Take Li2SO4 (P2_1/c). We change its share of S replaced by Se until the lattice parameter c is 8.2676 Å, within 0.0100 Å. The calculations are r2SCAN, done in the unnamed code. Nothing between the listed points is computed. The available settings are 0, 25, 50, 75 and 100 %.

We start at 75 %. The result is 8.3945 Å. We are above the target. To learn which way to move, we run at 100 %. The result is 8.4489 Å. Draw a straight line through the last two runs. It hits the target at about 17 %. The nearest setting we can use is 25 %, and it gives 8.2735 Å. That is close enough to the target. The search took three runs.